Our task is to find, among 13 crystals of four elements, a crystal whose band gap is 2.152 eV, within 0.100 eV. We use rSCAN in VASP 6.6.1 and calculate one candidate after another. Before we start, it helps to look at the formation energy of each candidate. These values come from earlier calculations:

\begin{tabular}{lrr}
\hline
candidate & structure & formation energy (eV/atom) \\
\hline
NaLaZr2O6 & Fm-3m & -3.3942 \\
Cs2SnBr3Cl3 & Fmm2 & -1.6509 \\
Al2GaInP4 & R3m & -0.5782 \\
Ti2SnPbO6 & R-3 & -2.3355 \\
AlInSbN & R3m & -0.1084 \\
YSc3In2N6 & Amm2 & -1.3667 \\
AlIn2Sb2As & I-4m2 & -0.2847 \\
Sr2TiSnO6 & Fm-3m & -3.0060 \\
TaAlGe2O6 & P4/mmm & -2.1403 \\
YSc6InN8 & C2/m & -1.8688 \\
CrFeAuPt & Pmm2 & -0.1692 \\
Ba2ScNbO6 & P4/mmm & -3.3548 \\
Zn5TeSeS3 & Imm2 & -0.8352 \\
\hline
\end{tabular}

Here is a helpful pattern from earlier results: among crystals of four elements, the band gap mostly falls as the formation energy rises. So we let the formation energy guide our choice.

We start with TaAlGe2O6. Its band gap comes out as 1.556 eV.

Since the result is too low, the next candidate should have a lower formation energy. We take Sr2TiSnO6 (−3.0060 eV/atom) and get 3.507 eV.

Following a straight line through the two latest results, we want a formation energy near −2.4048 eV/atom. Ti2SnPbO6, with −2.3355 eV/atom, is the closest one left. It gives 2.074 eV.

That is the crystal we wanted. The search ends here.